### Sc2AlIn2N5 (C2/m): the thickness of a film with (100) faces required for a specified mean nearest-neighbour distance

The question addressed here was at which thickness of a film with (100) faces the mean nearest-neighbour distance of Sc2AlIn2N5 (C2/m) would equal 2.159 Å to within 0.002 Å. It was answered with PET-OMat-S calculations in UPET 0.3.1. The grid of settings comprised 4.6, 9.1, 13.7 and 18.3 Å only.

Starting at 13.7 Å, we obtained 2.154 Å. The value was too low. To establish which way to proceed, a second run was carried out at 9.1 Å, with the result 2.134 Å. The direction was therefore reversed, and the run at 18.3 Å gave 2.160 Å. With this result inside the tolerance, the search ended.

All runs described above are listed in the table below in the order in which they were performed.

| thickness (Å) | mean nearest-neighbour distance (Å) |
|---|---|
| 13.7 | 2.154 |
| 9.1 | 2.134 |
| 18.3 | 2.160 |